The pressure at which ZrHfCu2 (Pmma) reaches a target lattice parameter b

At which pressure does the lattice parameter b of ZrHfCu2 (Pmma) reach 3.1586 Å, within 0.0080 Å? PBE calculations in VASP 6.6.1 answer this. The set of possible settings consists of 0, 4, 8 and 16 GPa and nothing in between.

A first run at 0 GPa returns 3.2245 Å. We know that pressure usually shortens the lattice parameters. With the current value too high, this points to 8 GPa, which yields 3.1390 Å. Between 0 GPa and 8 GPa the value crosses the target, so we pick 4 GPa. The result is 3.1793 Å. Between the neighbouring settings 4 GPa and 8 GPa the result passes the target 3.1586 Å, but neither run lands within the tolerance. Of the two, 8 GPa gives the closer value, 3.1390 Å. Interpolating linearly, we place the target at roughly 6.1 GPa.